At which strain along [100] under uniaxial stress does the volume per atom of SiGe (Ama2) come to 21.130 Å³, within 0.020 Å³? This is found out here by a series of calculations with r2SCAN, carried out in VASP 6.6.1. Calculations can be run only at the following settings: -1.6, -0.8, 0, +0.8 and +1.6 %.

The search is started at 0 %, where 21.335 Å³ is obtained. A value that is too high has been obtained. As stretching a crystal usually gives it more volume, the next run is made at -1.6 %. This run yields 21.122 Å³.

This is within the tolerance, so the search is complete. By interpolation between the runs, a value of exactly 21.130 Å³ is expected at about -1.540 %.